**Tuning the maximum zone-centre phonon frequency without LO shift of YCl3 (single layer) by biaxial strain in its plane**

Target: a maximum zone-centre phonon frequency without LO shift of 295.12 cm⁻¹ for YCl3 (single layer), within 0.70 cm⁻¹. Setting: biaxial strain in its plane. Method: PBE in VASP 6.6.1. Calculations are available only at -1.5, -0.75, 0, +0.75 and +1.5 %.

At 0 %, the result is 299.43 cm⁻¹. This exceeds the target. A single run gives no direction. At -0.75 %, the result is 302.61 cm⁻¹.

A straight line through the last two runs reaches the target at about +1.02 %. The nearest available setting is +0.75 %. It gives 296.72 cm⁻¹. A straight line through the last two points meets the target near +1.16 %. We take +1.5 %, the nearest setting, which gives 293.42 cm⁻¹. No setting meets the tolerance. The target of 295.12 cm⁻¹ lies between the results for +0.75 % and +1.5 %, two neighbouring settings. The closer one is +0.75 %, with 296.72 cm⁻¹. A straight line between the two results reaches the target near +1.11 %.